Finding the pressure that gives Al4P2TeSe (Fmm2) a target lattice parameter c

Calculations with PBEsol in GPAW 26.7.0 are used to find out at which pressure the lattice parameter c of Al4P2TeSe (Fmm2) equals 10.9512 Å, to within 0.0400 Å. No run can be made at settings other than 0, 1.5, 3 and 6 GPa.

A first run is made at 0 GPa. It gives 11.2111 Å.

The current result is too high. Since pressure usually shortens the lattice parameters, the next setting is chosen on the side that corrects this, which is 3 GPa. It gives 10.7543 Å.

A linear estimate from the last two results places the target near 1.7 GPa. The next run is therefore at 1.5 GPa, the closest setting available, and it gives 10.9586 Å.

The search is complete after three runs, because this value is within the tolerance.